Finding the biaxial strain in the (100) plane that gives Y2TaAsO8 (Cm) a chosen volume per atom

At which biaxial strain in the (100) plane does the volume per atom of Y2TaAsO8 (Cm) reach 11.92 Å³, to within 0.01 Å³? We answer this with PET-OMAD-S calculations in UPET 0.3.1. Only the settings -3, -2, -1 and 0 % are available for runs.

We start at 0 % and obtain 12.11 Å³. Because stretching a crystal usually gives it more volume, a value that is too high calls for -1 % next. This run gives 12.02 Å³.

A straight line through the last two runs reaches the target at about -2.1 %. The nearest available setting is -2 %, which gives 11.92 Å³. This result is close enough to 11.92 Å³, so we stop here.